The density of Mg2GeSnO6 (R3) should reach 5.298 g/cm³, within 0.010 g/cm³. The biaxial strain in the (11-20) plane needed for this is found from rigid-ion Morse calculations in LAMMPS. Calculations are available only at the following settings: -2, -1, 0, +1 and +2 %.

At 0 %, the first run yields 5.368 g/cm³.

The value so far is too high. Since stretching a crystal usually lowers its density, the next run uses +2 %, which gives 5.237 g/cm³.

By a linear estimate, the target lies at about +1.1 %. The next run uses the nearest available setting, +1 %, and gives 5.302 g/cm³.

The value falls inside the tolerance around the target, 5.298 g/cm³, and the search ends.